Finding a crystal with a given band gap among crystals of space group R3m

The candidates are 10 crystals of space group R3m. The goal is a band gap of 2.184 eV, within 0.080 eV. We calculate the band gap of one candidate after another, with AM05 in Elk 10.4.9. Relaxation of the structures was done earlier, with PBEsol.

Known values of the mean atomic mass for all candidates:

```
candidate  mean atomic mass (u)
NaAgBrCl                     62
AlInP2                       51
MgCd3SeS3                    67
MgZnSe2                      62
ZnS                          49
NaAgBrF                      57
MgZnTe2                      86
InAlSb2                      96
Cd2TeSe                     108
Hg2TeSe                     152
```

We choose by mean atomic mass. For crystals of space group R3m, a higher mean atomic mass has mostly gone with a smaller band gap. The first candidate is MgCd3SeS3. Its band gap comes out as 1.464 eV. This is too low, so we need a lower mean atomic mass. ZnS has 49 u. Its result is 2.252 eV. The result meets 2.184 eV. This is the crystal we sought, found after two runs.